**A target density of states near the Fermi level among films with (0001) faces that contain lead**

The task: find, among 8 films with (0001) faces that contain lead, a crystal whose density of states near the Fermi level is 1.2 states/eV per atom within 0.1 states/eV per atom. We run PBEsol in Quantum ESPRESSO, one candidate at a time.

Earlier calculations provide the mean nearest-neighbour distance for every candidate, listed in the following table.

```
candidate        crystal structure                     film  mean nearest-neighbour distance (Å)
WPb2(0001)                  P6_222                    7.6 Å                                 2.87
SnPb(0001)                       –  12 Å, Sn at the surface                                 3.32
Pb(0001)                         –  12 Å, Pb at the surface                                 3.38
Ba5Pb9Sb6(0001)                  –  14 Å, Sb at the surface                                 3.30
CdPb(0001)                       –  12 Å, Cd at the surface                                 3.34
Ti3Pb(0001)               P6_3/mmc                    7.1 Å                                 2.85
GePb(0001)                       –  12 Å, Ge at the surface                                 3.05
BaPb3(0001)                   R-3m                   14.2 Å                                 3.37
```

Among films with (0001) faces that contain lead, a larger mean nearest-neighbour distance has mostly gone with a lower density of states near the Fermi level in earlier results. That guides which candidate we try.

The first candidate is CdPb(0001), and its density of states near the Fermi level comes out as 0.4 states/eV per atom.

Too low, which points to a smaller mean nearest-neighbour distance. GePb(0001), at 3.05 Å, gives 0.5 states/eV per atom.

That is too low, so the next pick has a smaller mean nearest-neighbour distance: Ti3Pb(0001), at 2.85 Å. It gives 2.0 states/eV per atom.

Too high, which points to a larger mean nearest-neighbour distance. WPb2(0001), at 2.87 Å, gives 1.2 states/eV per atom.

So this crystal is the one we were looking for.